Search for a target formation energy among crystals of space group P4/mmm

Which of 10 crystals of space group P4/mmm has a formation energy of -2.7755 eV/atom, to within 0.0200 eV/atom? The formation energy is obtained candidate by candidate from RPA@r2SCAN calculations in VASP 6.6.1. The geometries used here come from an earlier relaxation with r2SCAN.

The table below lists the candidates together with their known mean atomic mass.

<table>
<tr><th>candidate</th><th>mean atomic mass (u)</th></tr>
<tr><td>CoW</td><td>121.4</td></tr>
<tr><td>AlInSe2</td><td>74.9</td></tr>
<tr><td>Ti3Co2Cu</td><td>54.2</td></tr>
<tr><td>TaAlCu2</td><td>83.8</td></tr>
<tr><td>In2SeS</td><td>85.2</td></tr>
<tr><td>Sr2SiGeO6</td><td>37.2</td></tr>
<tr><td>NbAl</td><td>59.9</td></tr>
<tr><td>TiNbAl2</td><td>48.7</td></tr>
<tr><td>WMoSi4</td><td>65.4</td></tr>
<tr><td>Al4Ni3Ru</td><td>48.1</td></tr>
</table>

Among crystals of space group P4/mmm, a higher mean atomic mass has in earlier results mostly gone together with a higher formation energy, and the selection follows this relation. The search begins with AlInSe2, whose formation energy comes out as -0.4651 eV/atom. Since the result is too high, Sr2SiGeO6 is chosen next for its lower mean atomic mass (37.2 u). Its calculation yields -2.7741 eV/atom. This crystal is therefore the one sought, and the search ends.